**Screening crystals of four elements for a target minimum direct gap**

Which of 11 crystals of four elements has a minimum direct gap of 2.3 eV, within 0.1 eV? We calculated the minimum direct gap with PBEsol in GPAW, one candidate at a time.

Values of the volume per atom from earlier calculations are collected for all candidates in the following table.

| candidate | structure | volume per atom (Å³) |
|---|---|---|
| BaCdBiF | P4/nmm | 26.0 |
| Rb2TaNbO6 | Pmm2 | 13.3 |
| Al2CdTe2Se2 | C2 | 28.5 |
| Zn4TeSe2S | Pm | 22.8 |
| ZnCd2Te2S | P3m1 | 28.6 |
| SrTiSeO2 | Pmm2 | 17.4 |
| NaScSi2O6 | C2/c | 11.5 |
| Na2Ga2Te3Se | Fmm2 | 26.4 |
| Ba2YBiO6 | Fm-3m | 15.7 |
| AlGaInAs3 | Imm2 | 24.6 |
| Ba2TlPCl2 | P-6m2 | 33.5 |

The choice of candidates was guided by earlier results for crystals of four elements, in which a larger volume per atom mostly goes with a smaller minimum direct gap. The search started with Na2Ga2Te3Se, whose minimum direct gap comes out as 0.5 eV. The value lies below the target. The next candidate, Ba2YBiO6, has a smaller volume per atom of 15.7 Å³ and gives 2.4 eV. With the tolerance met, this crystal is identified as the one sought.